The task is to find which of 14 elemental crystals has a maximum atomic spin moment of 5.707 μB, within 0.300 μB. The maximum atomic spin moment is calculated for one candidate at a time with LDA in FLEUR. The calculations used structures previously relaxed with PBEsol.

Earlier calculations give the following values of density of states near the Fermi level for the candidates.

| candidate | structure | DOS within 0.2 eV of the Fermi level (states/eV per atom) |
|---|---|---|
| Gd | hcp | 2.6 |
| Fe | bcc | 1.0 |
| Ni | hcp | 2.0 |
| Co | P6_3/mmc | 1.0 |
| Tb | hcp | 8.2 |
| Nd | bcc | 7.8 |
| Nd | hcp | 9.1 |
| Sm | hcp | 11.7 |
| Co | Fd-3m | 1.5 |
| Gd | bcc | 2.7 |
| Co | bcc | 1.6 |
| Nd | fcc | 8.9 |
| Pr | hcp | 6.2 |
| Ni | I4/mmm | 1.6 |

The selection relies on a trend seen in earlier results for elemental crystals: a higher density of states near the Fermi level mostly accompanies a larger maximum atomic spin moment. Starting with Pr, the calculated maximum atomic spin moment is 1.695 μB. With the value too low, the next choice is Sm, whose density of states near the Fermi level of 11.7 states/eV per atom is higher. The calculation gives 5.809 μB. This lies within the tolerance, which identifies this crystal as the one sought.